Search among crystals that contain gallium for a crystal with a given band gap

Calculations with LDA in CP2K were run on one candidate at a time to find which of 11 crystals that contain gallium had a band gap of 1.81 eV, within 0.07 eV.

Values of mean nearest-neighbour distance for each candidate, taken from earlier calculations, were as follows.

```
candidate   structure  mean nearest-neighbour distance (Å)
AlGa2As2P          C2                                2.379
Ga3InSb4        P-43m                                2.656
Ga2O3            C2/m                                1.860
Ga2SbP           R-3m                                2.611
GaS             P-6m2                                2.314
MgGaCu2         I-4m2                                2.639
GaSb            I-4m2                                2.810
MnGaFeAs         P2_1                                2.340
Al2Ga2SbP3         Pm                                2.379
Ga2AsP          I-42d                                2.366
Al3GaIn2N6         Cm                                1.922
```

The choice was guided by earlier results for crystals that contain gallium: in most of them, a larger mean nearest-neighbour distance came with a smaller band gap.

The search began with AlGa2As2P, whose band gap came out as 1.25 eV. Since the last result fell short of the target, GaS was tried next, as its mean nearest-neighbour distance of 2.314 Å was smaller. It gave 1.35 eV. The last two results, joined by a straight line, suggested a mean nearest-neighbour distance of about 2.015 Å. The next run was therefore for Al3GaIn2N6, at 1.922 Å, and gave 1.79 eV. The tolerance was met with this crystal, and the search ended.